# Identifying a crystal with the required effective electron mass from among crystals that contain aluminium

This memo sets out a search among 10 crystals that contain aluminium for an effective electron mass of 1.88 mₑ within 0.02 mₑ, calculating one candidate at a time with LDA in PySCF. All structures were first relaxed at the PBE level.

The table below lists the band gap of every candidate, as obtained in earlier calculations.

```json
[
  {"candidate": "AlInCdTe4 (I-4)", "band gap (eV)": 1.1},
  {"candidate": "ScAlGaN3 (P3m1)", "band gap (eV)": 1.3},
  {"candidate": "ScAlInN3 (P3m1)", "band gap (eV)": 1.5},
  {"candidate": "AlGaPN (Pmc2_1)", "band gap (eV)": 0.6},
  {"candidate": "Al4AsP3 (P-43m)", "band gap (eV)": 1.3},
  {"candidate": "LaYAl2O6 (R32)", "band gap (eV)": 4.6},
  {"candidate": "Al4Sb3As (P-43m)", "band gap (eV)": 0.7},
  {"candidate": "Al4SbAs3 (P-43m)", "band gap (eV)": 0.7},
  {"candidate": "Al4As3P (P-43m)", "band gap (eV)": 1.4},
  {"candidate": "K2AlAgCl6 (Fm-3m)", "band gap (eV)": 1.7}
]
```

The selection draws on earlier results for crystals that contain aluminium, in which a larger band gap has mostly been accompanied by a larger effective electron mass.

1. We began with AlInCdTe4, which gives 0.12 mₑ.
2. The value falls short of the target. We therefore moved to LaYAl2O6, whose band gap is larger at 4.6 eV, and obtained 1.87 mₑ.

This is the crystal sought, and the search ends after two runs.